Finding the biaxial strain in the (0001) plane that sets the mean nearest-neighbour distance of Al4Ga2Sb4AsP (P3m1)

We wish to know the biaxial strain in the (0001) plane at which the mean nearest-neighbour distance of Al4Ga2Sb4AsP (P3m1) comes to 2.5386 Å, give or take 0.0020 Å. Calculations with PBE, carried out in VASP 6.6.1, will settle the question. It should be borne in mind that the computations are limited to -2.4, -1.6, -0.8 and 0 %.

Starting at 0 %, the result is 2.5613 Å. As the current value is too high and stretching a crystal usually moves its atoms apart, the search moves to -1.6 %. This gives 2.5434 Å. The straight line through the last pair of points crosses the target at about -2.03 %, so the next run is at -2.4 %, the nearest setting. It yields 2.5347 Å. Between -2.4 % and -1.6 % there are no further settings, and although their results straddle 2.5386 Å, neither is close enough. We report -2.4 % as the closest, at 2.5347 Å. Drawing a straight line between the two results, the target would be met at about -2.04 %.